At which biaxial strain in the (0001) plane does the density of TiTe2 (CdI2 type) come to 6.379 g/cm³, within 0.008 g/cm³? To answer this, r2SCAN+D3(BJ) calculations are run in VASP at several settings. The set of settings for which runs can be carried out is fixed to -2.4, -1.6, -0.8 and 0 %.

The first run, at -0.8 %, gives 6.277 g/cm³. So far the value is too low. It is known that stretching a crystal usually lowers its density, and this points to -1.6 % as the next setting. The run there returns 6.333 g/cm³. The last two results define a straight line that reaches the target at about -2.26 %. Since the closest setting available is -2.4 %, the next run uses it and gives 6.382 g/cm³. That is close enough to the target of 6.379 g/cm³, and the search stops after three runs.